This section concerns the shear strain between [0001] and [11-20] needed for the minimum direct gap of B6As (R-3m) to reach 2.59 eV, within a tolerance of 0.01 eV. I ran LDA calculations in CP2K 2026.2 at successive settings. Calculations can be carried out only at the following settings: 0, +0.75, +1.5 and +2.25 %.

The initial calculation at 0 % resulted in 2.72 eV. Starting from an extreme setting gave a value that was too high. With every remaining setting on one side, +0.75 % was tried next, and the result was 2.65 eV. A linear estimate from the last two runs places the target near +1.39 %. I therefore ran at +1.5 %, the closest setting available, and obtained 2.58 eV. The result agrees with the target within the tolerance, and the search was complete after three runs.